Among 10 crystals of space group P3m1, I searched for the one whose maximum zone-centre phonon frequency without LO shift is 658.65 cm⁻¹, with a tolerance of 20.00 cm⁻¹. I calculated the maximum zone-centre phonon frequency without LO shift for each candidate in turn using LDA in the unnamed plane-wave code.

The table below lists the volume per atom of each candidate, taken from earlier calculations.

| candidate | volume per atom (Å³) |
|---|---|
| Al2GaP3 | 19.9 |
| TiSiC2 | 11.3 |
| ScAlN2 | 11.9 |
| Al2InP3 | 21.5 |
| ZnCdO2 | 13.3 |
| Ga3AsP2 | 20.4 |
| InAgO2 | 15.4 |
| GaAgO2 | 12.6 |
| Hg8Te2Se3S3 | 27.9 |
| AlAgO2 | 11.8 |

My choice was guided by a trend in earlier results for crystals of space group P3m1: those with a larger volume per atom mostly have a lower maximum zone-centre phonon frequency without LO shift. For InAgO2, the first candidate, I got a maximum zone-centre phonon frequency without LO shift of 534.27 cm⁻¹. This was too low, so I chose a crystal with a smaller volume per atom next: ScAlN2, whose volume per atom is 11.9 Å³. It gave 671.96 cm⁻¹. So this is the crystal I was searching for, and I stopped at this point.